### Tuning Ga2AsP (P-4m2) to a chosen strain normal to the plane by varying the biaxial strain in the (001) plane

We want to find the biaxial strain in the (001) plane that brings the strain normal to the plane of Ga2AsP (P-4m2) to −0.72 %, give or take 0.20 %, using GFN1-xTB in tblite. Runs can be done at -1.6, -0.8, +0.8 and +1.6 %, but not at any setting in between or beyond.

A first calculation at −0.8 % yields 0.77 %. The value we have is too high, and we know that a crystal that is stretched in a plane usually gets thinner across it. That points us to +0.8 %. This run gives −0.81 %.

This lies within the tolerance, and we stop here after two runs. Interpolation between the runs places exactly −0.72 % at about +0.709 %.